### Adjustment of biaxial strain in the (001) plane to reach the required in-plane stress of Pb4Te2SeS (Pmm2)

This memo records a search for the biaxial strain in the (001) plane at which Pb4Te2SeS (Pmm2) has an in-plane stress of −0.749 GPa, within 0.100 GPa, using PBE in Quantum ESPRESSO. Only the settings -1.6, -0.8, +0.8 and +1.6 % can be run.

A first calculation at −1.6 % returns −1.411 GPa. Value so far: too low. Known behaviour: more stretching needs more tensile stress. Next setting: −0.8 %, result −0.686 GPa. This satisfies the tolerance, so no further runs are needed. Total: two runs.